Using LAMMPS 22 Jul 2025 with rigid-ion Morse, a series of runs for Sr2ZrSnO6 (I4/m) was made to locate the biaxial strain in the (001) plane that gives a mean nearest-neighbour distance of 2.167 Å to within 0.001 Å. Only the settings -0.75, 0, +0.75 and +1.5 % were accessible in the calculations.

The first run, at +1.5 %, gives 2.188 Å. It is known that stretching a crystal usually moves its atoms apart. With the current value too high, 0 % is chosen next and yields 2.176 Å.

Joining the last two runs by a straight line gives an estimate of about −1.13 %, and the closest setting that can be used, −0.75 %, gives 2.167 Å. Since this is within the tolerance, no further runs are needed, and the search is complete after three runs.